Crystals of space group Immm screened by bulk modulus

This search looked among 13 crystals of space group Immm for one with a bulk modulus of 39.9 GPa, within 5.0 GPa. Candidates were calculated one after another using SevenNet-l3i5 in SevenNet. The table below lists the mean nearest-neighbour distance of the candidates, taken from earlier calculations.

<table>
<tr><th>candidate</th><th>mean nearest-neighbour distance (Å)</th></tr>
<tr><td>Al3GaTe3Se</td><td>2.78</td></tr>
<tr><td>LaSc2S3</td><td>2.63</td></tr>
<tr><td>Zr3HfO8</td><td>2.11</td></tr>
<tr><td>Mg2HgO3</td><td>2.13</td></tr>
<tr><td>ZrHf2Si4SnO16</td><td>1.86</td></tr>
<tr><td>Mg4ZnO5</td><td>2.13</td></tr>
<tr><td>Hf3TiO8</td><td>2.03</td></tr>
<tr><td>NiPd2Si6</td><td>2.38</td></tr>
<tr><td>SiGe2SnO8</td><td>1.86</td></tr>
<tr><td>Zr3GeO8</td><td>2.01</td></tr>
<tr><td>RuGe3O8</td><td>1.92</td></tr>
<tr><td>YCr2B6</td><td>1.93</td></tr>
<tr><td>Zr2GeSnO8</td><td>2.00</td></tr>
</table>

Earlier results for crystals of space group Immm showed that those with a larger mean nearest-neighbour distance mostly had a lower bulk modulus. This guided the choice of candidates.

1. The first calculation, for YCr2B6, gave a bulk modulus of 225.1 GPa.
2. This was too high, so a crystal with a larger mean nearest-neighbour distance came next: LaSc2S3, with a mean nearest-neighbour distance of 2.63 Å. It gave 96.4 GPa.
3. Being too high, this pointed to a crystal with a larger mean nearest-neighbour distance. The choice was Al3GaTe3Se, with 2.78 Å, and it gave 43.3 GPa.

The search ended here, since this crystal was the one being looked for.